## Finding the pressure that gives Al2SbP (P4/mmm) the wanted Fermi velocity

For Al2SbP (P4/mmm), we look for the pressure at which the Fermi velocity comes to 5.68 ×10⁵ m/s, allowing 0.01 ×10⁵ m/s either way. We use r2SCAN+D3(BJ) in VASP 6.6.1 for each calculation. We can only run the calculations at the following settings: 0, 1.5, 3 and 6 GPa. Values in between are not available.

For a start, we try 3 GPa, which gives 5.73 ×10⁵ m/s. The result is too high, but a single run does not show which way to move. A second run at 1.5 GPa gives 5.70 ×10⁵ m/s.

The linear estimate from the last two runs is about 0.5 GPa. The closest setting we can use is 0 GPa, which gives 5.68 ×10⁵ m/s. Good, that lies within the tolerance of the target value. The search ends here.

The runs described so far are gathered in the table below, from first to last.

```json
[
  {"pressure (GPa)": 3, "mean Fermi velocity (×10⁵ m/s)": 5.73},
  {"pressure (GPa)": 1.5, "mean Fermi velocity (×10⁵ m/s)": 5.70},
  {"pressure (GPa)": 0, "mean Fermi velocity (×10⁵ m/s)": 5.68}
]
```